On the pressure required for a given lattice parameter c of Zr2SiGeO8 (Pmm2)

The task is to find the pressure at which the lattice parameter c of Zr2SiGeO8 (Pmm2) reaches 10.8906 Å, within 0.0060 Å. This is answered by calculations with SevenNet-l3i5+D3(BJ) in SevenNet. Calculations can be carried out only at the following settings: 0, 0.5, 1 and 2 GPa.

A first run is made at 0 GPa. It gives 10.9229 Å.

The current value is too high. It is known that pressure usually shortens the lattice parameters, so the search continues with 0.5 GPa, which yields 10.8880 Å. This is within the tolerance, and the search ends here.